**Pressure and the lattice parameter c of Pd2Ge (P6_3/mmc)**

We seek the pressure at which Pd2Ge (P6_3/mmc) has a lattice parameter c of 5.58 Å, within 0.01 Å. The answer comes from revPBE calculations in SIESTA. The available settings are 0, 3, 6 and 12 GPa. No others can be used.

At 0 GPa, the first run yields 5.68 Å.
The value so far is too high. It is known that pressure usually shortens the lattice parameters. The next run therefore used 6 GPa and gave 5.58 Å.
This is close enough to the target of 5.58 Å. The search stops here.